Search among crystals that contain germanium for a specified minimum direct gap

A minimum direct gap of 2.21 eV, within 0.10 eV, was sought among 10 crystals that contain germanium by calculating one candidate at a time with PBEsol in GPAW 26.7.0.

The following table gives the volume per atom of the candidates, taken from earlier calculations.

```
candidate	structure	volume per atom (Å³)
TiGeO4	P321	19.43
Li2CdGeS4	Pmn2_1	21.11
GeSn3O8	Pmmm	10.50
Cd2Ge2AsP3	C2	22.83
SiGe5	I-4m2	22.44
SiGeO4	Fmmm	19.84
BaGeO3	R-3m	13.05
YNbGe2O8	I-4	10.55
CsRbGe2I6	P4/mmm	40.28
TiGeO3	P4mm	12.34
```

Earlier results for crystals that contain germanium show that those with a larger volume per atom mostly have a smaller minimum direct gap. This relation was used to guide the choice of candidates.

The search was begun with TiGeO4, for which 3.61 eV was obtained.

This result is too high, so a candidate with a larger volume per atom was taken next: Cd2Ge2AsP3, with a volume per atom of 22.83 Å³. It gave 0.52 eV.

Drawing a straight line through the last two results gives a volume per atom of about 20.97 Å³. Calculation of Li2CdGeS4, the nearest remaining candidate at 21.11 Å³, yielded 2.25 eV.

The search was accordingly concluded, this crystal being the one that was looked for.